The transverse strain of ZnSnO3 (C2/m) is to reach 0.33 %, within 0.06 %, by a suitable choice of strain along [010] under uniaxial stress. Calculations with rigid-ion Morse in LAMMPS 22 Jul 2025 find it. The search is restricted to -2, -1, +1 and +2 %, since no other settings can be run.

The first run, at -2 %, gives 0.61 %.

So far the result is too high, and a crystal that is stretched in one direction usually shrinks across it. This points to +1 %, which gives -0.31 %.

Drawing a straight line through the last two points puts the target near -1.1 %. We run the nearest setting, -1 %, and get 0.30 %.

This lies within the tolerance, so the search ends after three runs.